## Finding the strain along [100] under uniaxial stress that gives WSi2 (I4/mmm) a target density

The question is at which strain along [100] under uniaxial stress the density of WSi2 (I4/mmm) reaches 9.992 g/cm³, within 0.009 g/cm³. I approached it with PBEsol calculations in VASP. Calculations can only be run at the following settings: -3, -2, -1 and 0 %.

At 0 %, the calculation gives 9.929 g/cm³. At this point the result is too low. It is known that stretching a crystal usually lowers its density, so the search moves to −2 %. This gives 10.051 g/cm³. A straight line through the last two runs reaches the target at about −1.0 %. The nearest available setting is −1 %, which gave 9.990 g/cm³. This meets the target within the tolerance. The search is complete after three runs.

For reference, the table below lists all runs described above, in the order in which they were made.

| strain (%) | density (g/cm³) |
|---|---|
| 0 | 9.929 |
| −2 | 10.051 |
| −1 | 9.990 |